# Ti2PtIrSi4 (Pm): finding the biaxial strain in the (100) plane for a given in-plane stress

The in-plane stress of Ti2PtIrSi4 (Pm) is to be brought to 8.190 GPa, within 0.900 GPa, by choosing the biaxial strain in the (100) plane. Each run is an LDA calculation in VASP. Restrict the search to -3, -1.5, +1.5 and +3 %, since these are the only settings at which runs can be carried out.

The first run, at +1.5 %, gives 4.434 GPa. The value so far is too low. Since more stretching needs more tensile stress, the next setting to try is +3 %, which gives 8.120 GPa. This falls within the tolerance, which ends the search.